This search looks for the pressure that brings the mean nearest-neighbour distance of Al (fcc) to 2.82 Å within 0.01 Å. All runs use PBE+D4 in CP2K. Runs are possible at 0, 5, 10, 15 and 20 GPa only, so the answer has to be one of these settings.

The search begins at 10 GPa, with a result of 2.73 Å. The value so far is too low. Since pressure usually brings the atoms closer together, the next setting is 5 GPa, which gives 2.77 Å. The last two runs, joined by a straight line, point to about -1.2 GPa. The run is made at 0 GPa, the nearest available setting, with a result of 2.82 Å. This is within the tolerance, and the search ends after three runs.